I have 11 crystals that contain titanium to choose from and want one with a Young's modulus of 290.2 GPa, within 10.0 GPa. The Young's modulus is calculated with PBEsol in the unnamed plane-wave code, candidate by candidate. For each candidate, the formation energy is known from earlier calculations and is given here.

```
candidate,formation energy (eV/atom)
Ti3Al3C5 (P6_3/mmc),-0.51
Ti3Al2RuN2 (P3m1),-0.93
Ti3AlC (Pm-3m),-0.65
TiWGe (P-62m),-0.31
Ti4AlSiN2 (P-6m2),-1.34
ZrTi4N5 (I4/m),-1.88
Ti3CdN (Pm-3m),-0.93
Ti2NbPt (Heusler),-0.57
ZrTiC2 (P-3m1),-0.87
TiZnCu2Se2S2 (Fmm2),-0.66
Ti2Al9Ni2Cu2 (P3m1),-0.28
```

Earlier results on crystals that contain titanium link a higher formation energy to a lower Young's modulus in most cases, and I rely on that when picking candidates. I start with Ti2NbPt, whose Young's modulus comes out as 198.7 GPa. The result lies below the target. Next I take Ti3Al2RuN2, with a lower formation energy of -0.93 eV/atom, and obtain 245.3 GPa. A straight line through the last two results puts the target at a formation energy of about -1.28 eV/atom. Of the crystals left, Ti4AlSiN2 comes nearest, with -1.34 eV/atom, and it gives 296.7 GPa. This candidate is the one I wanted, found after three runs.